Tuning the effective hole mass of Nb2O5 (Cmmm) by strain along [001] under uniaxial stress

Goal: an effective hole mass of 2.133 mₑ for Nb2O5 (Cmmm), within 0.003 mₑ, by choice of strain along [001] under uniaxial stress. The runs are done with PBE in VASP 6.6.1. All structures had been relaxed beforehand with PBEsol. The choice of settings is limited to -1, 0, +1 and +2 %.

A first run at +1 % returns 2.142 mₑ. This is too high, and one run does not show which way to go. A second run at +2 % gives 2.206 mₑ. That step went in the wrong direction. A run at 0 %, on the opposite side, yields 2.134 mₑ. This falls within the tolerance. The search is complete after three runs.